### Adjusting the share of Cu replaced by Ag to obtain a chosen volume per atom for ScHfCu2 (P4/mmm)

At which share of Cu replaced by Ag does the volume per atom of ScHfCu2 (P4/mmm) come to 18.49 Å³, within 0.10 Å³? This question is answered here with PBEsol calculations in the unnamed code. Only the settings 0, 25, 75 and 100 % were available for the runs.

Starting at 25 %, the calculation returns 17.19 Å³.

As the value so far is too low and one run gives no direction, a second calculation at 75 % was carried out, with the result 18.49 Å³. That is within the tolerance, so this run concluded the search.